Question: at which strain along [100] under uniaxial stress does the band gap of Cd3Te2Se (I-4m2) reach 1.189 eV, within 0.008 eV? Calculations with HSE06@PBE in GPAW answer it. The atomic positions and cells were relaxed with PBEsol before this step. The set of possible settings is fixed. It consists of -3.6, -2.4, -1.2 and 0 %.

The search begins at 0 %, with a result of 1.295 eV. A value that is too high at an end setting leaves one direction open. The search takes that direction. -1.2 % gives 1.248 eV. From the last two runs, a straight line puts the target at about -2.7 %. At -2.4 % the value is 1.194 eV. The target was 1.189 eV. This result is within the tolerance, so the search ends.